This search covers 12 crystals that contain hafnium. The goal is a longitudinal speed of sound of 4.1 km/s within 0.1 km/s, and we calculate candidates one at a time using PET-OMat-S in UPET.

We already have the volume per atom for all candidates from earlier calculations. Here they are:

| candidate | volume per atom (Å³) |
|---|---|
| HfMoN2 (P3m1) | 11.08 |
| Hf4CN2 (I4/mmm) | 13.61 |
| HfO2 (Pca2_1) | 11.25 |
| Hf2SiN3 (C2/m) | 10.59 |
| HfNbAs4 (Cm) | 19.35 |
| Hf2C (CdI2 type) | 16.57 |
| HfIr2 (cubic Laves) | 16.87 |
| ZrHfV2N4 (Cmmm) | 10.64 |
| HfCuSn (P-62m) | 18.73 |
| HfWSiC (R3m) | 14.34 |
| Hf3MoN4 (Pmn2_1) | 11.40 |
| HfTi4N5 (I4/m) | 10.10 |

Among crystals that contain hafnium, a larger volume per atom has mostly gone with a lower longitudinal speed of sound in earlier results. We use that to guide the choice.

1. The first candidate is Hf4CN2, and its longitudinal speed of sound comes out as 5.3 km/s.
2. Being too high, this points towards a larger volume per atom. The candidate HfIr2, with a volume per atom of 16.87 Å³, gives 4.5 km/s.
3. The linear estimate from the last two results is a volume per atom of about 18.50 Å³. We take HfCuSn, at 18.73 Å³ the nearest one left, and get 4.1 km/s.

That matches the target of 4.1 km/s, and the search ends after three runs.